I want the biaxial strain in the (0001) plane that brings the mean nearest-neighbour distance of ZnBeSe2 (R3m) to 2.2997 Å, within 0.0007 Å, and I find it through r2SCAN calculations in GPAW. In this workflow I am limited to the settings 0, +0.5, +1 and +1.5 %.

The first run, at +0.5 %, gives 2.2943 Å.

The value so far is too low. Since stretching a crystal usually moves its atoms apart, I moved to +1.5 %, which gave 2.3013 Å.

I choose +1 %, between +0.5 % and +1.5 %, because the target lies between their results. This gives 2.2978 Å.

This search found no setting within the tolerance. The target, 2.2997 Å, lies between the results of the neighbours +1 % and +1.5 %. I keep +1.5 % as the closest, with 2.3013 Å, and a linear estimate between the two gives about +1.27 %.